Using the biaxial strain in the (0001) plane to reach a given volume per atom for GeSn (R3m)

For GeSn (R3m), which biaxial strain in the (0001) plane gives a volume per atom of 29.438 Å³, to within 0.030 Å³? Calculations with PET-MAD-S 1.6, run in UPET 0.3.1, will tell us. Calculations are possible at 0, +0.5, +1 and +1.5 %, but not at any setting in between.

The first calculation is made at 0 % and gives 29.246 Å³. At this stage the value is too low. We know that stretching a crystal usually gives it more volume, so we move to +0.5 % and obtain 29.446 Å³. As this falls within the tolerance, we stop the search, having made two runs in total. For exactly 29.438 Å³, interpolation between the runs gives about +0.480 %.